# Setting the lattice parameter b of Ga4AsP3 (Amm2) by adjusting the share of P replaced by N

Using MACE-MPA-0 in MACE, we look for the share of P replaced by N that brings the lattice parameter b of Ga4AsP3 (Amm2) to 7.0191 Å, within 0.0100 Å. We can run calculations at 0, 33.3, 66.7, 83.3 and 100 % and at no other settings.

A first calculation at 33.3 % yields 7.5329 Å. Too high, then, and with one run there is no telling which direction helps. A run at 0 % follows and yields 7.8692 Å. From a straight line through the last two runs, the target should lie near 84 %. A run at 83.3 %, the nearest setting on offer, gives 6.9874 Å. Between 33.3 % and 83.3 % the result crosses the target, so we run at 66.7 %, which sits between the two. This yields 7.0501 Å. No setting meets the tolerance. The target of 7.0191 Å lies between the results for 66.7 % and 83.3 %, which are neighbours among the available settings, but neither is close enough. The nearer of the two is 66.7 %, at 7.0501 Å. A straight line between the two results reaches the target at about 75 %.